The question is at which biaxial strain in the (110) plane the maximum atomic spin moment of MnNi (CsCl type) reaches 3.37 μB, within 0.01 μB. I answer it with PBEsol calculations in SIESTA 5.4.2. The crystal structures were relaxed beforehand with PBE. I can run the calculations only at the following settings: -1.2, 0, +1.2 and +2.4 %.

The first run, at 0 %, gives 3.30 μB. The value is too low, but I do not yet know the direction. At +2.4 %, I obtain 3.38 μB. The result lies within the tolerance. I end the search after two runs.